This record asks which of 11 crystals that contain oxygen has a band gap of 5.36 eV, to within 0.20 eV. The band gap is calculated for one candidate at a time with HSE06@PBE in GPAW. The crystal structures had been relaxed beforehand with PBE+D3(BJ), not with the method used for these calculations. The table below gives the known mean atomic mass for every candidate.

```json
[
  {"candidate": "HgO", "structure": "P3_121", "mean atomic mass (u)": 108},
  {"candidate": "Al2SbPO8", "structure": "P222", "mean atomic mass (u)": 28},
  {"candidate": "CaH2O2", "structure": "P-3m1", "mean atomic mass (u)": 15},
  {"candidate": "CdPO3", "structure": "R3", "mean atomic mass (u)": 38},
  {"candidate": "MgSn3O4", "structure": "I4mm", "mean atomic mass (u)": 56},
  {"candidate": "Sb3As5O12", "structure": "P1", "mean atomic mass (u)": 47},
  {"candidate": "Al2BiPO8", "structure": "P222", "mean atomic mass (u)": 35},
  {"candidate": "MgSn5O6", "structure": "Cm", "mean atomic mass (u)": 59},
  {"candidate": "ZrPbI2O2", "structure": "P4mm", "mean atomic mass (u)": 97},
  {"candidate": "Al2AsNO8", "structure": "P222", "mean atomic mass (u)": 23},
  {"candidate": "Bi2Te2O", "structure": "P4/nmm", "mean atomic mass (u)": 138}
]
```

The choice was guided by earlier results for crystals that contain oxygen: where the mean atomic mass is higher, the band gap is mostly smaller.

First candidate: CaH2O2, 6.01 eV. Too high. Moving to a higher mean atomic mass, the search takes Al2SbPO8, at 28 u, which returns 4.60 eV. Taking the last two results as points on a straight line places the target at a mean atomic mass near 21 u. With 23 u, Al2AsNO8 is the nearest remaining candidate. It gives 4.79 eV. The search ended without a match. On the results gathered and the rule that guided the search, the wanted crystal should have a mean atomic mass between 15 u and 23 u, but none of the untried candidates falls in that range. The closest result was that of Al2AsNO8, at 4.79 eV.